**Search for a specified minimum direct gap among crystals of space group Amm2 that contain phosphorus**

The objective is to find, among 8 crystals of space group Amm2 that contain phosphorus, a crystal whose minimum direct gap is 1.437 eV within 0.040 eV. Each candidate is calculated separately with PBE in GPAW. All crystal structures had been relaxed with PBEsol before the present calculations were made. The mean atomic mass of each candidate is already known and is listed below.

```
candidate   mean atomic mass (u)
Al2Ga2AsP3                    45
Ga4AsP3                       56
GaIn3P4                       67
Al2In2AsP3                    56
In4AsP3                       78
Al2Ga2Sb3P                    74
Al4AsP3                       34
Al2B2AsP3                     30
```

Earlier results for crystals of space group Amm2 that contain phosphorus show that those with a higher mean atomic mass mostly have a smaller minimum direct gap. This guides the choice of the next candidate. A first calculation, for Al2Ga2Sb3P, gives 0.207 eV. Since the result falls short of the target, the next candidate should have a lower mean atomic mass. This is Al4AsP3 (34 u), which gives 1.433 eV. This crystal matches the target of 1.437 eV within the tolerance. The search ends after two runs.